Which of the films with (110) faces that contain nitrogen meets a set ionisation energy

Which of 9 films with (110) faces that contain nitrogen has an ionisation energy of 3.50 eV, within 0.08 eV? We calculate the ionisation energy one candidate at a time with PBEsol in VASP. Earlier calculations give the mean nearest-neighbour distance of each candidate, listed below.

```
candidate     crystal structure                     film  mean nearest-neighbour distance (Å)
ScN(110)              rock salt                    6.3 Å                               2.0686
LiZnN(110)         half-Heusler                    6.9 Å                               1.9819
LiSi2N3(110)             Cmc2_1                   13.8 Å                               1.7526
ScAlN2(110)              P4/mmm                    4.3 Å                               2.0402
Al2GaN3(110)                  –   9 Å, Ga at the surface                               1.9845
ScInN2(110)              P4/mmm                    9.1 Å                               2.2150
AlIn2N3(110)                  –  11 Å, Al at the surface                               2.0081
CuSi2N3(110)             Cmc2_1                    4.7 Å                               1.7199
Ti2N2O(110)              Cmc2_1                   20.5 Å                               1.8328
```

The choice is guided by earlier results for films with (110) faces that contain nitrogen: where the mean nearest-neighbour distance is larger, the ionisation energy is mostly lower.

The first candidate is LiSi2N3(110), with an ionisation energy of 5.60 eV. Too high. Moving to a larger mean nearest-neighbour distance, we try ScN(110) (2.0686 Å) and get 3.49 eV. That matches the target of 3.50 eV, and the search among crystals stops here.